### The biaxial strain in the (001) plane required for a given mean nearest-neighbour distance of TaVCu6Se8 (P-4m2)

For TaVCu6Se8 (P-4m2), the biaxial strain in the (001) plane is sought at which the mean nearest-neighbour distance equals 2.392 Å, within 0.001 Å. Calculations with PBEsol, carried out in VASP 6.6.1, provide the answer. It should be understood that results can be obtained solely at -2, -1, 0, +1 and +2 %.

A first calculation at 0 % yields 2.388 Å. The next run uses +1 % and gives 2.392 Å. This setting was chosen because the value so far was too low, and stretching a crystal usually moves its atoms apart. This result agrees with the target of 2.392 Å within the tolerance, and the search ends after two runs.